**Search for a target formation energy among crystals of space group P4/mmm**

We search 11 crystals of space group P4/mmm for a formation energy of -2.4691 eV/atom, allowing a tolerance of 0.1000 eV/atom. Each candidate is treated individually with the unnamed plane-wave code at the r2SCAN level.

Previously calculated values of the mean nearest-neighbour distance are available for all candidates and are reported in the table that follows.

| candidate | mean nearest-neighbour distance (Å) |
|---|---|
| Ba2NbGaO6 | 2.1432 |
| TaAu | 2.8851 |
| CeSnO4 | 2.2544 |
| TaPt | 2.8030 |
| Al2SbAs | 2.7573 |
| SrSc2ZrO6 | 2.1307 |
| BaTi2PbS6 | 2.5832 |
| Al3RhRu2 | 2.5697 |
| AlInAu6 | 2.8660 |
| K2TaNbO6 | 2.1607 |
| TaIr | 2.7952 |

The choice of the next candidate is informed by earlier results for crystals of space group P4/mmm, in which the formation energy tends to be higher where the mean nearest-neighbour distance is larger. We begin with K2TaNbO6, for which the formation energy comes out as -2.8471 eV/atom. The value lies below the target. The next candidate, CeSnO4, has a larger mean nearest-neighbour distance of 2.2544 Å and gives -2.5250 eV/atom. Accordingly, this is the crystal in question, and the search ends here.